For TaNb7N8 (Fmm2), the strain along [001] under uniaxial stress is varied until the density is 9.271 g/cm³ within 0.010 g/cm³. All runs use PBEsol in VASP. The settings open to calculation are -3, -2, -1 and 0 %, and no others.

First run at 0 %: 9.198 g/cm³. The current value is too low. It is known that stretching a crystal usually lowers its density. The next setting is therefore -1 %, giving 9.247 g/cm³. Right direction, too short a step. The next run, at -2 %, gives 9.299 g/cm³. The search ends without a match. The results for -2 % and -1 %, which are neighbours, bracket 9.271 g/cm³, yet both fall outside the tolerance. The closest is -1 % at 9.247 g/cm³, and linear interpolation puts the target near -1.5 %.